The question here is which biaxial strain in the (11-20) plane brings the density of TaSi2 (P6_222) to 9.349 g/cm³, with a tolerance of 0.020 g/cm³. The runs were done with PET-MAD-S 1.6 in UPET. Keep in mind that runs can be done only at -2.25, -1.5, -0.75 and 0 %.

We start at -1.5 % and obtain 9.456 g/cm³. So far the result is too high, and stretching a crystal usually lowers its density. That points to -0.75 % as the next setting. It gives 9.341 g/cm³. This result is close enough to 9.349 g/cm³, so we stop here.